## Searching crystals of space group Cmmm for a wanted density

Let's search 13 crystals of space group Cmmm for one whose density comes to 3.1 g/cm³, within 0.4 g/cm³, calculating one candidate at a time with PBEsol in VASP 6.6.1.

Here is the mean atomic mass of each candidate, which is already known:

| candidate | mean atomic mass (u) |
|---|---|
| ScNi4Pt | 79.13 |
| TaNbAl2O8 | 37.98 |
| AgRh | 105.39 |
| Ba2SrNb3O9 | 52.33 |
| Hf2GeSnO8 | 56.36 |
| HfGeO4 | 52.52 |
| FeW | 119.84 |
| VW3 | 150.62 |
| YSc2InN4 | 43.71 |
| Mg2NiH4 | 15.90 |
| Al3Pt2Ru | 95.36 |
| Sn4TeSeS2 | 93.19 |
| PtIr | 193.65 |

Because earlier results for crystals of space group Cmmm show a higher mean atomic mass mostly paired with a higher density, the mean atomic mass guides which candidate to try. First up is ScNi4Pt, at 9.9 g/cm³. That is too high, so a crystal with a lower mean atomic mass comes next: Mg2NiH4, with a mean atomic mass of 15.90 u. It gives 2.9 g/cm³. That matches 3.1 g/cm³, so the search ends here after two runs.